The question is which strain along the line at right angles to a shortest lattice vector under uniaxial stress gives CrSBr (single layer) an electron affinity of 4.894 eV, to within 0.020 eV. I answered it with MS2 calculations in GPAW 26.7.0. Geometries come from an earlier relaxation with r2SCAN. Runs are only available at -2.4, -1.2, 0, +1.2 and +2.4 %.

A first run at 0 % gives 4.977 eV. Too high. With one point the direction is unclear, so a second run at +1.2 % gives 5.058 eV. A straight line through the last two runs reaches the target at about -1.2 %. The nearest available setting is -1.2 %, which gives 4.891 eV. That meets the target of 4.894 eV within the tolerance, so no further runs are needed.